The aim here is to find the biaxial strain in the (0001) plane at which ZnSnO3 (R3c) has a minimum direct gap of 0.89 eV, to within 0.01 eV, using PBE in the unnamed plane-wave code. Runs can be carried out at 0, +1, +2 and +3 % but not in between or beyond these settings.

The first run, at +1 %, gives 1.04 eV. The result lies above the target. To learn which way to go, we add a run at 0 %, which gives 1.10 eV. A linear estimate through the two most recent results points to about +3.5 %. At +3 %, the nearest setting available, we get 0.90 eV. This is close enough to the target of 0.89 eV, within the tolerance, and the search ends after three runs.